Using PET-OMat-S in UPET 0.3.1, the elastic constant C44 is calculated for one candidate after another, in order to find which of 11 crystals of three elements reaches 51.01 GPa within 3.00 GPa.

Earlier calculations provide the volume per atom for every candidate, as shown below.

```
candidate  structure  volume per atom (Å³)
Zr3Hf2N5      I4/mmm                11.940
Co3Ni3Cu2       R-3m                11.133
HfTiGe        P4/nmm                18.460
Li2NdSm      Heusler                27.553
Ti2CoSi        F-43m                13.624
Mn3GaC         Pm-3m                10.997
In4Cu7Pd       P-3m1                15.422
AuPd5Sn6       P-3m1                21.173
GaCd4Ni5        P4/m                14.688
NaCuCl2       P4/mmm                19.328
Fe5Pd3Rh2     P4/mmm                13.583
```

The choice is guided by earlier results for crystals of three elements: where the volume per atom is larger, the elastic constant C44 mostly takes a smaller value. For Li2NdSm, the first candidate, the calculation gives 22.69 GPa. The value is too low. Taking AuPd5Sn6 next, whose volume per atom is 21.173 Å³ and thus smaller, gives 46.12 GPa. A straight line through the last two results puts the target at a volume per atom of about 19.841 Å³. Of the crystals left, NaCuCl2 comes nearest, with 19.328 Å³. It gives 14.86 GPa. The result for NaCuCl2 moved away from the target, contrary to the rule of thumb. The volume per atom is therefore not all that determines the result. The search continues. Since the value is too low, a candidate with a smaller volume per atom is chosen, namely Ti2CoSi (13.624 Å³). The calculation gives 52.01 GPa. As this agrees with the target value of 51.01 GPa within the tolerance, this crystal is the one sought.